Adjusting the uniaxial strain along z to obtain a given band gap in SnO2 (rutile)

I looked for the uniaxial strain along z at which the band gap of SnO2 (rutile) reaches 1.09 eV, within 0.02 eV, by calculating it with PBE in the unnamed plane-wave code. Only -3, -2.4, -1.8, -1.2, -0.6 and 0 % can be used as settings.

A first run at 0 % results in 0.68 eV. The value from the first run, taken at an end of the range, was too low. The settings left to try all lie on the same side of it. Of these, −1.8 % is next, with a result of 0.93 eV. A straight line through the last two runs reaches the target at about −2.95 %. The nearest available setting is −3 %, which gives 1.09 eV. The value is within the tolerance, so the search was complete after three runs.